The target was a minimum direct gap of 1.31 eV, within 0.10 eV, among 9 crystals of space group P-3m1. Calculations used r2SCAN+D4 in VASP 6.6.1, one candidate at a time. The calculations used structures relaxed beforehand with PBEsol. Each candidate's mean atomic mass was available in advance and is tabulated here.

| candidate | mean atomic mass (u) |
|---|---|
| Sr2MgH6 | 22.84 |
| BaCd2Sb2 | 121.13 |
| Mg2ZnO3 | 27.00 |
| SrMg2N2 | 32.85 |
| Ca3Sb2 | 72.75 |
| AlGaCu2O4 | 35.97 |
| BaAg2S2 | 83.44 |
| BaCd2As2 | 102.40 |
| Mg3Sb2 | 63.29 |

Earlier results for crystals of space group P-3m1 showed that those with a higher mean atomic mass mostly had a smaller minimum direct gap. This trend guided the choice of candidates.

The first calculation, for Sr2MgH6, returned 3.72 eV. Above target, so the search moved to a higher mean atomic mass: BaCd2As2 (102.40 u) gave 0.84 eV. The last two results, joined by a straight line, pointed to a mean atomic mass of about 89.42 u. Among the remaining crystals, BaAg2S2 was closest at 83.44 u, giving 1.34 eV. This was the crystal sought, and the search for 1.31 eV ended after three runs.